# Finding the biaxial strain in the (0001) plane that gives LiRhO2 (R-3m) a wanted elastic constant C33

The aim is to find the biaxial strain in the (0001) plane at which LiRhO2 (R-3m) has an elastic constant C33 of 182.0 GPa, to within 2.0 GPa. Runs are made with PBEsol in Quantum ESPRESSO. The calculations are limited to -3, -2, -1 and 0 %, and no other settings are possible.

Run 1 is at 0 %. It gives 162.1 GPa.

Next run: −1 %, which gives 169.2 GPa. It was chosen because the first run used a setting at one end of the range and gave too low a value, so all remaining candidates lie on one side.

From the last two results, a straight line meets the target at roughly −2.8 %. The run at −3 %, the closest available, gives 184.9 GPa.

The runs at −3 % and −1 % lie on either side of the target. We choose −2 % between them and obtain 176.7 GPa.

The best that the available settings offer is −3 %, with 184.9 GPa, and that is still outside the tolerance. The target 182.0 GPa lies between the results for the neighbouring settings −3 % and −2 %. A straight line through those two results crosses the target at about −2.6 %.